Among 15 crystals of four elements, one with a density of 4.35 g/cm³, within 0.20 g/cm³, was sought. Candidates were calculated one after another with PBEsol in VASP.

The candidates and their known mean atomic masses are listed below.

| candidate | mean atomic mass (u) |
|---|---|
| LaAl2FeO6 (Fm-3m) | 34 |
| SrCu3AuSb2 (R3m) | 103 |
| La2Al6AgAu (P4mm) | 74 |
| Re6SiGeC2 (P4/mmm) | 124 |
| CaMgW2Se8 (I-4) | 89 |
| Sr2Cu2SiGe (Pmm2) | 67 |
| Si3Ge4Sn2C (Imm2) | 62 |
| KGaSiO4 (P6_3) | 29 |
| Ag2HgSnTe4 (Fmm2) | 131 |
| MgZnHgSe3 (P3m1) | 88 |
| TiCoNi2Si4 (Pm) | 42 |
| Hf3AsPS3 (P-6) | 92 |
| ScTi2TlS6 (Pmm2) | 54 |
| V4GeSnC4 (Imm2) | 44 |
| TlNiAgF4 (I4mm) | 64 |

Earlier data on crystals of four elements linked a higher mean atomic mass with a higher density in most cases. This relation, limited to crystals of four elements, directed the search.

Candidate 1, SrCu3AuSb2, gave a density of 8.60 g/cm³.

The result lay above the target. The next candidate, ScTi2TlS6, had a lower mean atomic mass (54 u) and gave 4.22 g/cm³.

The match was found here, after two runs.